### Biaxial strain in the (0001) plane needed to reach a target band gap in Al3GaO6 (R3)

We look for the biaxial strain in the (0001) plane at which the band gap of Al3GaO6 (R3) equals 6.71 eV, allowing a tolerance of 0.05 eV. The answer comes from calculations with HSE06@PBE in GPAW. All structures were first relaxed with PBE. Only then were the listed properties calculated, with a different method. Keep in mind that runs exist only for -2.4, -1.2, 0, +1.2 and +2.4 %, so the answer must be one of these settings.

We begin at 0 %, where the calculation gives 6.31 eV. The value falls short of the target, but from one run the direction cannot be known. A second run at +1.2 % gives 6.01 eV. A linear estimate from the last two results puts the target near −1.6 %. We run the closest available setting, −1.2 %, and obtain 6.54 eV. The last two results, joined by a straight line, reach the target at about −2.0 %. Taking the nearest available setting, −2.4 %, gives 6.74 eV. This meets the target within the tolerance, and the search stops after four runs.